Which of 8 crystals of space group Cm has a shear modulus of 33.5 GPa, within 2.0 GPa? Candidates were calculated one at a time with PET-OMat-S in UPET.

For each candidate the volume per atom was known from earlier calculations, as listed in the following table.

| candidate | volume per atom (Å³) |
|---|---|
| Al3GaB2AsP5 | 17.903 |
| Ta2MnFeO8 | 13.212 |
| Ge6SnTe6Se | 28.512 |
| Mg6Te4SeS | 24.198 |
| MgCu5S6 | 18.492 |
| YSc2Ga2InN6 | 11.890 |
| ScAl2In3N6 | 13.875 |
| Cd6Te2SeS3 | 29.917 |

Earlier results for crystals of space group Cm showed that those with a larger volume per atom mostly had a lower shear modulus. This guided the choice of candidates.

1. The first candidate was Ge6SnTe6Se, with a shear modulus of 18.3 GPa.
2. Too low, so the search moved to a smaller volume per atom, choosing Mg6Te4SeS at 24.198 Å³. It gave 32.7 GPa.

This crystal met the target within the tolerance, so the search ended here.